# Volume per atom of P (Cmce) as a function of pressure

For P (Cmce), the pressure is varied until the calculated volume per atom equals 9.28 Å³ within 0.20 Å³. All runs use PBE+D3(BJ) in the unnamed plane-wave code. Only the following settings can be evaluated: -2, -1, 0, 3, 7, 15, 30, 75 and 100 GPa.

The first run, at 0 GPa, gives 17.59 Å³. The value so far is too high. Since pressure lowers the volume per atom, the next run uses 30 GPa, which gives 11.78 Å³. The change was in the correct direction but insufficient, so the search continues further to 100 GPa, where the value is 9.34 Å³. The result agrees with the target of 9.28 Å³ within the tolerance, so no further runs are needed.